**A crystal with a set formation energy, sought among crystals of three elements**

Among 10 crystals of three elements, we seek one with a formation energy of 0.4811 eV/atom (within 0.0500 eV/atom). Candidates are calculated singly, with MACE-MPA-0 in MACE, until one meets this. Earlier calculations give the mean nearest-neighbour distance for every candidate, as set out in the following table.

```
candidate          mean nearest-neighbour distance (Å)
TiAlAg (I4mm)                                   2.7749
GeSn3Se4 (Imma)                                 2.8096
Ti2InN3 (P-3m1)                                 2.1817
MnCoNi6 (Pmm2)                                  2.4770
MgCd6O7 (C2/m)                                  2.3054
CoAg2Bi (Heusler)                               2.9364
TiPbS4 (Cmmm)                                   2.4537
ScCuTe2 (P3m1)                                  2.6655
Ti3C2N (P-3m1)                                  2.1395
HfTaC2 (P-6m2)                                  2.1665
```

Among crystals of three elements, a larger mean nearest-neighbour distance has mostly gone together with a higher formation energy in earlier results, and this is used to choose among the candidates.

We start with GeSn3Se4. Its formation energy is -0.3660 eV/atom.

Since the value falls short of the target, the next candidate should have a larger mean nearest-neighbour distance. This is CoAg2Bi, at 2.9364 Å, which yields 0.5002 eV/atom.

Since this agrees with 0.4811 eV/atom, the crystal sought has been found, after two runs.